# FeNiPt2 (P4/mmm): tuning the uniaxial stress through the strain along [001] under uniaxial stress

Calculations with MACE-MPA-0 in MACE 0.3.16 are used to find a strain along [001] under uniaxial stress for FeNiPt2 (P4/mmm). At that setting, the uniaxial stress should equal -1.3 GPa within 0.3 GPa. The choice of setting is limited. A run can be made at -2.4, -1.2, +1.2 and +2.4 % only.

We begin at +1.2 %. The result is 1.7 GPa.

So far the result is too high. It is known that more stretching needs more tensile stress. The search therefore moves to -1.2 %. The value there is -1.3 GPa. This lies within the tolerance of the target, so the search ends.